## Pressure as a means of setting the product of resistivity and mean free path of Ti (hcp)

The aim is to identify the pressure for which Ti (hcp) exhibits a product of resistivity and mean free path of 11.990 ×10⁻¹⁶ Ω m² within 0.010 ×10⁻¹⁶ Ω m². The calculations employ r2SCAN as implemented in the unnamed plane-wave code. Calculations could be carried out only at 0, 1.5, 3 and 4.5 GPa.

The first run, at 4.5 GPa, gives 11.787 ×10⁻¹⁶ Ω m².

A result that is too low at the outermost setting leaves only one direction open. The subsequent run therefore used 1.5 GPa, for which the value was 11.985 ×10⁻¹⁶ Ω m².

With this result inside the tolerance, the search is complete after two runs in total.